For 14 crystals of space group R-3, the task is to find one whose mean nearest-neighbour distance equals 2.38 Å within 0.03 Å, by calculating the mean nearest-neighbour distance of single candidates in SevenNet 0.13.0 with SevenNet-l3i5. The candidates and their previously known mean atomic masses are as follows.

```
candidate  mean atomic mass (u)
La2CoCuO6                    50
MoSiH2O6                     22
NaNbO3                       33
Li2NbOsS6                    49
Li2NbSbS6                    42
CaSnF6                       34
La2ScAlO6                    45
CaSnB2O6                     28
Ba2LaTaO6                    69
KNbO3                        36
Li2TaNbO6                    38
La2MgCrO6                    45
LiNbO3                       30
InAsF6                       38
```

In earlier results for crystals of space group R-3, the mean atomic mass and the mean nearest-neighbour distance mostly rise together: a higher mean atomic mass goes with a larger mean nearest-neighbour distance. This trend is used in selecting the next candidate.

Starting with LiNbO3, a value of 1.97 Å was obtained. As the last result is too low, Li2NbOsS6, with a higher mean atomic mass (49 u), was calculated next and gave 2.39 Å. The target of 2.38 Å is thereby met within the tolerance, and this crystal is identified as the one sought.